## Search over share of Sr replaced by Pb for a target lattice parameter a in SrO (rock salt)

The target is a lattice parameter a of 5.180 Å for SrO (rock salt), within 0.002 Å. To find the share of Sr replaced by Pb that gives it, runs with SCAN in VASP were made. Calculations can only be run at 0, 25, 50, 75 and 100 %.

With the first setting, 75 %, the value is 5.193 Å.
This is above the target, and one run does not show which way to go, so a second run is made at 25 %. It gives 5.167 Å.
From a linear estimate through the last two runs, the target lies at about 50 %. The closest setting, 50 %, gives 5.179 Å.
That is close enough to 5.180 Å, so the search stops after three runs.